Using PET-MAD-S 1.6 in UPET 0.3.1, we look for the strain along [111] under uniaxial stress that brings the transverse strain of Ni2AgSn (Heusler) to -0.4 %, within 0.1 %. We're limited here, because the only settings available for a run are -3, -1.5, +1.5 and +3 %.

Our opening run at -1.5 % yields 0.4 %. What we have so far is too high. Physics helps here: a crystal that is stretched in one direction usually shrinks across it. Following that, the next setting is +1.5 %, and it gives -0.4 %. That is close enough, and with two runs made the search is finished.